**Selecting from crystals with the half-Heusler structure by lattice parameter a**

Among 10 crystals with the half-Heusler structure, which has a lattice parameter a of 6.0511 Å, within 0.0300 Å? To find out, we calculated the lattice parameter a of one candidate at a time with r2SCAN in GPAW.

We list below the mean atomic mass of all candidates, which is known beforehand.

| candidate | mean atomic mass (u) |
|---|---|
| ScNiSb | 75.14 |
| InIrP | 112.67 |
| HfPdPb | 164.04 |
| ZrSO | 46.43 |
| HfPdSn | 134.54 |
| MgCuSb | 69.87 |
| TiRuTe | 92.18 |
| NiCuPt | 105.77 |
| InIrBi | 172.01 |
| CaHF | 20.03 |

Among crystals with the half-Heusler structure, a higher mean atomic mass mostly goes with a larger lattice parameter a, according to earlier results. This guides which candidate to try next. We started with CaHF, which gives 5.4216 Å. Since the result is too low, we moved to a higher mean atomic mass and calculated InIrP (112.67 u), obtaining 6.0602 Å. That matches the target of 6.0511 Å, so this is the crystal sought, found after two runs.